Finding the biaxial strain in the (001) plane that gives Pt4TeSe7 (Cm) a chosen volume per atom

Goal: a volume per atom of 21.328 Å³ for Pt4TeSe7 (Cm), within 0.040 Å³, by choosing the biaxial strain in the (001) plane. Method: r2SCAN+D3(BJ), run in VASP. Only the settings -2.4, -1.6, -0.8 and 0 % are open to us.

The search starts at -0.8 %, which gives 21.111 Å³. So far the value is too low. We know that stretching a crystal usually gives it more volume. The search therefore moves to 0 %. The result is 21.349 Å³. The result is close enough to 21.328 Å³. The search is complete after two runs. Interpolation gives about -0.071 % as the setting for exactly 21.328 Å³.